Here 9 point defects in crystals that contain indium are searched for a maximum gap near the Fermi level of 0.56 eV, within 0.06 eV. r2SCAN runs in the unnamed code take them one after another.

Below, the change in volume per atom of each candidate, taken from earlier calculations.

```
candidate  crystal structure                      defect  change in volume (%)
GaIn2AsP2                 Cm  Pb-doped, cell of 36 atoms                  1.38
Ga7InP8                I-4m2  As-doped, cell of 32 atoms                  0.71
AlGaInSb3                 Cm  Se-doped, cell of 36 atoms                  0.13
KInP2S7                   C2  Ge-doped, cell of 33 atoms                  0.99
InAgS2                 I-42d  Cd-doped, cell of 32 atoms                 −0.30
La2ScInO6             P2_1/c  Pb-doped, cell of 40 atoms                  1.98
InP              zinc blende  Lu-doped, cell of 32 atoms                  0.87
LiInSe2             I4_1/amd  Cl-doped, cell of 32 atoms                 −0.59
InSb             zinc blende  Mo-doped, cell of 32 atoms                 −0.97
```

For point defects in crystals that contain indium, a larger change in volume per atom has mostly come with a larger maximum gap near the Fermi level in earlier results, and the choice uses this.

A first run on Mo-doped InSb returns a maximum gap near the Fermi level of 0.31 eV. Too low. A crystal with a larger change in volume per atom comes next: Cl-doped LiInSe2, at −0.59 %. It gives 0.53 eV. With this result, the crystal sought is identified.